The task is to set the pressure so that the volume per atom of MnNiRhSn (F-43m) is 14.46 Å³, give or take 0.07 Å³. We use SevenNet-0 calculations in SevenNet. The runs are limited to 0, 5, 10, 15 and 20 GPa.

The first run is at 10 GPa. It gives 14.06 Å³. The result was too low, so the setting had to change. From physics, pressure lowers the volume per atom. This points to 0 GPa, which gave 14.83 Å³. A straight line through the last two runs reaches the target at about 4.8 GPa. The nearest setting we can use is 5 GPa. It gives 14.41 Å³. This result is within the tolerance. The search took three runs in total.